# Finding the share of Ga replaced by B that gives GaAlAs2 (P3m1) a target volume per atom

The question is which share of Ga replaced by B brings the volume per atom of GaAlAs2 (P3m1) to 22.84 Å³ within 0.20 Å³. I calculate this with PBEsol in VASP 6.6.1. Only the settings 0, 33.3, 66.7 and 100 % can be calculated here.

At 33.3 %, the first result is 21.07 Å³. This is below the target, and one run does not show which way to move. A second run at 66.7 % gives 19.48 Å³. That moved away from the target, so the next run is at 0 %, on the other side, with 22.82 Å³. This result is within the tolerance, which ends the search after three runs.